## Locating the strain along [001] under uniaxial stress at which Ba2S3 (I4_1md) reaches a target mean nearest-neighbour distance

Target: a mean nearest-neighbour distance of 2.6488 Å for Ba2S3 (I4_1md), within 0.0009 Å. Variable: strain along [001] under uniaxial stress. Method: PBEsol in VASP 6.6.1. Runs are available only at 0, +1.5, +3 and +4.5 %.

First run, at 0 %: 2.6660 Å. Run one sat at the edge of the available settings and came out too high. With one side left to search, +1.5 % is next. Result: 2.6597 Å. From a straight line through the two latest results, the target is expected near +4.1 %. At +4.5 %, the nearest setting available, the result is 2.6486 Å. The result lies within tolerance. Total: three runs.

The table gives every run in chronological order.

| strain (%) | mean nearest-neighbour distance (Å) |
|---|---|
| 0 | 2.6660 |
| 1.5 | 2.6597 |
| 4.5 | 2.6486 |